## Selecting from crystals that contain selenium by minimum direct gap

We search 16 crystals that contain selenium for a minimum direct gap of 1.206 eV within 0.090 eV, calculating each candidate separately with HLE17 in VASP. The crystal structures come from an earlier relaxation with r2SCAN. We already know the mean atomic mass of every candidate, as the following table shows.

| candidate | mean atomic mass (u) |
|---|---|
| SiSe2 (C222_1) | 62 |
| ZnGaAgSe3 (Cm) | 80 |
| Ag3PSe4 (Pmn2_1) | 84 |
| MgCdSe2 (P-4m2) | 74 |
| ZnCdSe2 (P3m1) | 84 |
| Ca2MgSe3 (P-3m1) | 57 |
| InTlSe2 (R3m) | 119 |
| CdAg2SiSe4 (I-42m) | 84 |
| CdAg2GeSe4 (I-42m) | 90 |
| InCuSe2 (I-42d) | 84 |
| GaInSe2 (R3m) | 86 |
| LiGaSe2 (I-42d) | 59 |
| Mg2GaAgSe4 (I-42m) | 68 |
| CdAg2SnSe4 (I-42m) | 95 |
| GaCuSe2 (I-42d) | 73 |
| Mg2GaCuSe4 (I-42m) | 62 |

In earlier results, crystals that contain selenium whose mean atomic mass is higher mostly show a minimum direct gap that is smaller. The choice of candidates relies on this. For Ca2MgSe3, the first candidate, the calculation yields 3.563 eV. That is too high, so the next candidate has a higher mean atomic mass: CdAg2SnSe4, at 95 u. It gives 0.548 eV. The last two results, joined by a straight line, point to a mean atomic mass of about 87 u. Of the candidates left, GaInSe2 lies closest with 86 u. It gives 0.872 eV. That is too low, so the next candidate has a lower mean atomic mass: Ag3PSe4, at 84 u. It gives 1.197 eV. With this result inside the tolerance, the search is complete.